Which of 12 crystals that contain tin has a maximum atomic spin moment of 6.67 μB, within 0.20 μB? The maximum atomic spin moment is calculated for one candidate at a time with PBE+U in VASP. The volume per atom of each candidate is known from earlier calculations. The table lists it.

```
candidate    structure  volume per atom (Å³)
HfV2SnO8         I-42m                 10.65
Ca2MnSn2O7     P-42_1m                 17.48
Sr5NiSn3O12       P31m                 14.76
NbCrSnO6            R3                 13.67
SrCo3Sn4O12       Im-3                 12.05
Gd3Co2Sn7          P-1                 23.56
EuAu4Sn2        I4/mcm                 23.72
Co6SnO8         I4/mmm                 13.80
EuPt4Sn4      P6_3/mmc                 22.64
CrAg4SnO6       P6_322                 14.27
CrAgSnO4          Imma                 13.18
GdIr4Sn12         Im-3                 25.09
```

For crystals that contain tin, earlier results link volume per atom and maximum atomic spin moment. A larger volume per atom usually comes with a larger maximum atomic spin moment. The next candidate is chosen on this basis. The search starts with SrCo3Sn4O12. The result is 2.70 μB. The result lies below the target. Next is EuPt4Sn4, with a larger volume per atom of 22.64 Å³. It gives 6.71 μB. This is the crystal that was sought. The search ends.